Calculations with PBEsol in VASP determine the share of Zn replaced by Mg at which the Young's modulus of LiZnAs (half-Heusler) comes to 98.49 GPa, within 0.90 GPa. The choice of setting is restricted to 0, 25, 50, 75 and 100 %.

The search begins at 0 %, giving 106.02 GPa. With the first run at an extreme setting giving too high a value, the search can continue on one side only. It continues with 25 %, which gives 100.30 GPa. Moving further in the same direction, a run at 50 % gives 95.79 GPa. The search ends without a match. Settings 25 % and 50 % are neighbours whose results bracket 98.49 GPa, yet both fall outside the tolerance. Closest is 25 %, at 100.30 GPa, and a straight line between the two results meets the target near 35 %.